CdPbSeS (R3m): biaxial strain in the (11-20) plane required for a given minimum direct gap

Calculations with HSE06@PBE in GPAW are used to find the biaxial strain in the (11-20) plane at which the minimum direct gap of CdPbSeS (R3m) equals 1.47 eV to within 0.01 eV. The geometries were taken from a previous relaxation with PBEsol. Runs can only be made at the following settings: 0, +1, +2 and +3 %.

The initial calculation is made at 0 % and returns 1.41 eV. Setting +1 % was chosen next. The first run, at the end of the available range, had given a value below the target, which leaves only settings on one side. The run with +1 % gives 1.44 eV. The last two runs, joined by a straight line, point to roughly +2.0 %. Run at +2 %: 1.48 eV. This agrees with the target within tolerance, which ends the search.